### Which of the crystals of two elements reaches the wanted minimum optical phonon frequency

Out of 9 crystals of two elements, one with a minimum optical phonon frequency of 104 cm⁻¹ is sought, within 5 cm⁻¹. Each candidate is calculated in turn with PBEsol in VASP.

Known values of the bulk modulus, from earlier calculations, are listed for each candidate below.

```
candidate   structure  bulk modulus (GPa)
CoPt           P4/mmm                 253
Al5Mo             R32                 126
Ta7Ir            Pm-3                 235
TaO             Pm-3m                 286
NiAs2            Pa-3                 134
Au3Pb      Cu3Au type                 111
Si11Sn           P3m1                  86
NaCd3      Cu3Au type                  39
YHg2           P6/mmm                  77
```

For crystals of two elements, earlier results show that the minimum optical phonon frequency is mostly higher where the bulk modulus is higher. This helps in choosing which candidate to try.

First comes Au3Pb, with a minimum optical phonon frequency of 48 cm⁻¹. Too low. The search moves to a higher bulk modulus and takes Ta7Ir (235 GPa). Its result is 101 cm⁻¹. This crystal is the one that was looked for, and the search ends after two runs.